Using LDA (VWN) in FLEUR, we search for the biaxial strain in the (0001) plane at which the band gap of HfS2 (CdI2 type) comes to 0.60 eV, allowing a deviation of 0.01 eV. The crystal structures used here come from an earlier relaxation with PBE+D3(BJ). The setting must come from the list -3, -2, -1 and 0 %, as these are the only values at which a run is possible.

A first calculation at 0 % returns 0.66 eV. An extreme setting starts the search, and its result exceeds the target. This leaves candidates on one side only. Among them, -2 % comes next and gives 0.53 eV. A linear estimate from the last two runs places the target near -0.9 %. We run at -1 %, the closest available setting, and obtain 0.60 eV. With this value inside the tolerance, the search stops. It takes three runs in all.